Films with (100) faces screened by ionisation energy

The search covers 12 films with (100) faces. Goal: an ionisation energy of 7.703 eV, within 0.100 eV. Each candidate is run separately with SCAN in VASP. Geometries were taken from r2SCAN relaxations done before these calculations.

Candidates and their band gap, from earlier calculations:

```json
[
  {"candidate": "GaAlAs2(100)", "crystal structure": "Pmn2_1", "film": "6.0 Å", "band gap (eV)": 0.56},
  {"candidate": "Ba2SnPbO6(100)", "crystal structure": "I4/m", "film": "11.8 Å", "band gap (eV)": 0.48},
  {"candidate": "Al2BAsP2(100)", "crystal structure": "Imm2", "film": "5.5 Å", "band gap (eV)": 0.41},
  {"candidate": "AlIn2SbAs2(100)", "crystal structure": "Imm2", "film": "4.4 Å", "band gap (eV)": 1.55},
  {"candidate": "Al5AsP4(100)", "crystal structure": "Imm2", "film": "7.8 Å", "band gap (eV)": 1.73},
  {"candidate": "ZrHfS4(100)", "crystal structure": "I-4m2", "film": "10.1 Å", "band gap (eV)": 1.25},
  {"candidate": "Li2SO4(100)", "crystal structure": "P2_1/c", "film": "8.1 Å", "band gap (eV)": 6.64},
  {"candidate": "Si3Sn(100)", "crystal structure": "P2/m", "film": "11.4 Å, H-capped", "band gap (eV)": 0.74},
  {"candidate": "Sr2TiSnO6(100)", "crystal structure": "I4/m", "film": "11.2 Å", "band gap (eV)": 3.07},
  {"candidate": "SiGe(100)", "crystal structure": "Ama2", "film": "9.8 Å, H-capped", "band gap (eV)": 1.21},
  {"candidate": "B3Sb2As(100)", "crystal structure": "Imm2", "film": "3.6 Å", "band gap (eV)": 1.14},
  {"candidate": "HfO2(100)", "crystal structure": "Pca2_1", "film": "5.2 Å", "band gap (eV)": 4.53}
]
```

In earlier results on films with (100) faces, band gaps and ionisation energies mostly rise together: a larger band gap, a higher ionisation energy. That guides the choice.

A first run on Al5AsP4(100) returns an ionisation energy of 5.955 eV. Below target, so HfO2(100) is chosen for its larger band gap of 4.53 eV. It yields 7.744 eV. At 7.744 eV, HfO2(100) is close enough to 7.703 eV. This took two runs in all.